# Finding the biaxial strain in the (0001) plane that gives ZrOs2 (P6_3/mmc) the wanted density of states near the Fermi level

The question here is at which biaxial strain in the (0001) plane the density of states near the Fermi level of ZrOs2 (P6_3/mmc) reaches 0.924 states/eV per atom, within 0.006 states/eV per atom. We answer it with PBEsol calculations in CP2K 2026.2. These calculations start from structures that had already been relaxed with r2SCAN. The available settings are -2.4, -1.2, 0, +1.2 and +2.4 %, and no others can be run.

At -2.4 %, the first calculation gives 0.818 states/eV per atom. The first run already used the setting at one end of the range, and the result came out too low. That leaves only the settings on one side, so the next run uses 0 %, which gives 0.895 states/eV per atom. The last two runs, joined by a straight line, point to about +0.9 %. So we take +1.2 %, the closest available setting, which gives 0.924 states/eV per atom. This falls inside the tolerance, so the search is finished.